## Locating a target band gap for ZrTi3O8 (P2) by scanning the strain along [001] under uniaxial stress

We determine the strain along [001] under uniaxial stress at which the band gap of ZrTi3O8 (P2) reaches 2.70 eV within 0.01 eV, using PBEsol calculations in the unnamed plane-wave code. The accessible settings are limited to -1.6, -0.8, 0, +0.8 and +1.6 %.

A first calculation at 0 % returns 2.79 eV. This is too high, and one run does not indicate the direction, so a second run at −0.8 % follows. It gives 2.83 eV.

Next comes +1.6 %, the setting closest to the linear estimate of about +1.80 %. It gives 2.71 eV. This value is within the tolerance, and the search stops here after three runs.

For reference, each run is given below in chronological order.

\begin{tabular}{lr}
\hline
strain (\%) & band gap (eV) \\
\hline
0 & 2.79 \\
-0.8 & 2.83 \\
1.6 & 2.71 \\
\hline
\end{tabular}